Which of the sheets that contain chromium has the wanted ionisation energy?

The goal is an ionisation energy of 6.56 eV, within 0.05 eV. There are 8 sheets that contain chromium to choose from, and each is calculated with PBE in GPAW 26.7.0 only when needed. Structures were not relaxed with the method used here but earlier, with PBEsol. Before starting, look at the band gap of the candidates, which earlier calculations provide:

```
candidate,band gap (eV)
VCrCl6,0.000
TiCrBr6,0.150
CrBr3,1.667
CrI3,1.360
CrClO,0.777
CrGeTe3,0.233
CrBr2Cl,1.673
CrCl3,1.897
```

In earlier results for sheets that contain chromium, crystals with a larger band gap mostly show a higher ionisation energy. That is the rule used here to select candidates.

The first candidate is TiCrBr6, with an ionisation energy of 4.96 eV. Since the result is too low, we pick a crystal with a larger band gap, namely CrCl3 (1.897 eV), and get 6.53 eV. That is within the tolerance, so this crystal is the answer, found after two runs.